Using PBEsol in VASP, we search for the pressure at which the density of Ba2LaRuO6 (P-1) comes to 6.974 g/cm³, allowing a deviation of 0.030 g/cm³. The calculations cover only the settings 0, 4, 8 and 16 GPa.

The first run, at 0 GPa, gives 6.624 g/cm³.

So far the value is too low. Given that pressure raises the density, the search turns to 8 GPa, where the calculation yields 6.990 g/cm³.

The result is close enough to the target of 6.974 g/cm³, so no further run is needed.

The runs, interpolated, give 6.974 g/cm³ exactly at about 7.65 GPa.